At which pressure does the basal-plane phonon-limited hole mobility at 300 K of SiC (wurtzite) reach 127.90 cm²/(V s), within 1.00 cm²/(V s)? We answer this with PBEsol calculations in Quantum ESPRESSO. The mobility also draws on other calculations: HSE06 bands from VASP, and GGA electron–phonon couplings from Quantum ESPRESSO. The search is limited to 0, 5, 10 and 20 GPa. Runs at other settings are not possible.

The first run, at 0 GPa, gives 139.53 cm²/(V s). The first run used an end setting and gave a value that was too high. Only settings on one side remain. The next is 10 GPa, which gives 127.98 cm²/(V s). This lies within the tolerance of the target. The search took two runs.